At which pressure does the density of AgAuPdBi (R-3m) reach 14.99 g/cm³, within 0.10 g/cm³? We answer this with PBE calculations in VASP 6.6.1. We pick the answer from 0, 5, 10 and 20 GPa, because those are the only settings we can run.

We begin with 0 GPa, which gives 13.01 g/cm³. With the value too low, we turn to 5 GPa, because pressure raises the density. This run gives 13.60 g/cm³. A straight line through the last two points meets the target at roughly 16.8 GPa. At 20 GPa, the nearest setting, we get 14.95 g/cm³. With this result inside the tolerance, the search is complete.

All runs from this page appear in the following table in the order in which they were made.

| pressure (GPa) | density (g/cm³) |
|---|---|
| 0 | 13.01 |
| 5 | 13.60 |
| 20 | 14.95 |